Finding the strain along the line at right angles to a shortest lattice vector under uniaxial stress at which W2MoSe3S3 (single layer) reaches a set minimum direct gap

Question: which strain along the line at right angles to a shortest lattice vector under uniaxial stress gives W2MoSe3S3 (single layer) a minimum direct gap of 1.49 eV, within 0.01 eV? It is answered by runs with PBEsol in CP2K. All structures come from an earlier relaxation with r2SCAN, a different method. Results can be obtained for 0, +1.2, +2.4 and +3.6 %, and for no other settings.

To begin, +3.6 % is tried, giving 1.44 eV. Result of the first run: too low, at an extreme setting. That leaves the settings on one side only. Next: +1.2 %, which gives 1.56 eV. The straight line through the last two points meets the target near +2.6 %. Next, then, is +2.4 %, with 1.49 eV. Since this lies within the tolerance of the target value, no further runs are needed.